At which strain along [11-20] under uniaxial stress does the mean nearest-neighbour distance of Ga3AlN4 (P3m1) reach 1.9185 Å, within 0.0005 Å? To answer this, calculations with PBEsol in the unnamed plane-wave code are run at several settings. A run is possible at each of -2.25, -1.5, -0.75 and 0 %, and these are the only settings we can use.

The search opens with a run at 0 %, and the result is 1.9249 Å. The result up to this point is too high. It is known that stretching a crystal usually moves its atoms apart, so the setting has to be shifted accordingly, and with −0.75 % the calculation gives 1.9218 Å. Drawing a straight line through the two latest results, we expect the target near −1.55 %. We therefore run at −1.5 %, the closest setting available, and obtain 1.9188 Å. This lies within the tolerance of the target, so the search ends here.